At which biaxial strain in the (0001) plane does the strain normal to the plane of ZrHf2SeS5 (P3m1) reach 0.34 %, within 0.07 %? Calculations with MACE-MPA-0+D3(BJ) in MACE answer this. Keep in mind that the crystal can be computed at -1.5, -0.75, +0.75 and +1.5 % only.

A first run is made at +0.75 %, and it gives -0.33 %. The value so far is too low. Since a crystal that is stretched in a plane usually gets thinner across it, the next setting to try is -1.5 %, which gives 0.68 %. The linear estimate from the last two runs is about -0.74 %. The closest setting we can use is -0.75 %, and there the result is 0.34 %. No more runs are needed, since this result is within the tolerance of the target.